**Finding the pressure that gives BaZr2SnO6 (P4/mmm) the wanted lattice parameter c**

Goal: the pressure that brings the lattice parameter c of BaZr2SnO6 (P4/mmm) to 8.4554 Å, within 0.0070 Å. Each run is a calculation with MACE-MPA-0 in MACE 0.3.16. Runs are possible only at the following settings: 0, 2, 4 and 8 GPa.

Starting at 2 GPa, the calculation gives 8.4246 Å. So far the result is too low. It is known that pressure usually shortens the lattice parameters. That points to 0 GPa as the next setting, and it gives 8.4598 Å. The target of 8.4554 Å is now met within the tolerance, so the search ends after two runs.